Question for this entry: at which biaxial strain in the (001) plane does the mean nearest-neighbour distance of In2PtBi2 (C2/c) come to 2.872 Å (within 0.001 Å)? I answer it with PET-OMat-S runs in UPET. My runs have to be done at one of 0, +1.2, +2.4 and +3.6 %.

Starting at +1.2 %, I get 2.868 Å. The current value is too low, and stretching a crystal usually moves its atoms apart. That points me to +3.6 %, which came out at 2.877 Å. The last two runs, joined by a straight line, point to about +2.3 %. The closest I can take is +2.4 %, which gives 2.872 Å. This is within tolerance, so the search ends after three runs.